At what pressure does the lattice parameter a of Al6AsP5 (P-4m2) come to 3.8770 Å, within 0.0030 Å? Calculations with PBE+D3(BJ) in SIESTA answer this. The available settings are limited to 0, 1, 2, 3 and 4 GPa.

At 2 GPa, the first calculation yields 3.8646 Å. Our current value is too low, and pressure usually shortens the lattice parameters. The search therefore moves to 1 GPa, which gives 3.8788 Å. This is close enough to the target, and no further runs are needed.